I searched 16 crystals that contain gallium for an effective electron mass of 0.23 mₑ, allowing 0.01 mₑ. The calculations were made with PBEsol in Quantum ESPRESSO, one candidate after another.

For each candidate, the band gap has been calculated previously and is given in the following table.

```
candidate,structure,band gap (eV)
AlGa4Sb5,I-4,0.33
Al2GaIn3N6,P31m,0.76
YAl2GaN4,P-42m,1.83
Ga4GeO8,C2/m,2.28
Ga3InP4,R3m,1.01
La2AlGaO6,R-3,4.31
NaGaSi2O6,C2/c,4.40
Al2GaAs3,P3m1,1.05
YAlGa2P4,Pm,0.85
AlGa6As4P3,R3m,0.93
Sc2Ga3InN6,Pm,0.39
Rb4AlGa3O8,P-4m2,2.80
GaAl3N4,P3m1,3.28
Al3Ga2Sb4As,Imm2,0.48
AlGa2N3,Imm2,2.44
Ga4InP5,R3m,1.10
```

Among crystals that contain gallium, a larger band gap has mostly gone together with a larger effective electron mass in earlier results, and this guided the search.

The first calculation, for AlGa4Sb5, gave 0.02 mₑ.

Since this falls short of the target, I turned to a crystal with a larger band gap, namely Ga4InP5 (1.10 eV), and obtained 0.13 mₑ.

A straight line through the last two results puts the target at a band gap of about 1.80 eV. Of the candidates left, YAl2GaN4 comes nearest, at 1.83 eV, and it gave 0.23 mₑ.

That result identifies the crystal I was looking for, and no further candidates were examined.